The question here is at which share of Sr replaced by Ca the volume per atom of Sr6GeSnO2 (P4/mmm) reaches 21.1 Å³, within 0.2 Å³, and we answer it with PBEsol calculations in the unnamed plane-wave code. What we have to work with is a fixed set of settings, namely 0, 16.7, 66.7, 83.3 and 100 %.

We start at 0 %, which gives 25.7 Å³. The first run lay at the limit of the available settings, and its value is too high. Of the settings left, 16.7 % is taken next. The result is 25.0 Å³. That moved the right way but not far enough, so we go further, to 66.7 %, and get 22.7 Å³.

Right direction, not enough distance, so we push on to 83.3 %, which gives 21.8 Å³. From the last two runs, a straight line suggests about 96 %. So 100 % is next, being the nearest we have, and it comes out at 21.1 Å³. That result is within the tolerance, and the search ends.